## Searching crystals of space group P2/m for a wanted minimum direct gap

Question: which of 14 crystals of space group P2/m reaches a minimum direct gap of 6.11 eV, to within 0.20 eV? Candidates are run one after another with GLLB-SC in GPAW. These calculations start from structures that were relaxed with PBE beforehand.

The candidates and their known values of mean atomic mass are listed below.

```
candidate	mean atomic mass (u)
Y4N3F3	45
ScAlIn2N4	45
Hf3SiO8	58
SrCaLi8B4O12	16
ZnCdPb6Se8	128
RuOsAs4	98
ZnSnPb6Te8	153
Li6BrF5	18
Y4As3F3	64
SiGe3O8	31
SiSn3O8	43
TaNbO5	51
Ti3SiO8	25
ZnGaS2Cl	47
```

Among crystals of space group P2/m, a higher mean atomic mass has mostly gone with a smaller minimum direct gap in earlier results, and the search uses that as a guide.

1. We start with ScAlIn2N4, which gives 2.31 eV.
2. The result is below the target, so the next candidate should have a lower mean atomic mass. SrCaLi8B4O12, with 16 u, comes out at 8.35 eV.
3. From the last two results, a straight line suggests a mean atomic mass of roughly 27 u. We try Ti3SiO8 (25 u), the nearest remaining, and get 3.39 eV.
4. The last two results, joined by a straight line, point to a mean atomic mass near 20 u. Of the remaining crystals, Li6BrF5 fits best (18 u). Its result is 6.03 eV.

This crystal is the one we were after, and the search ends.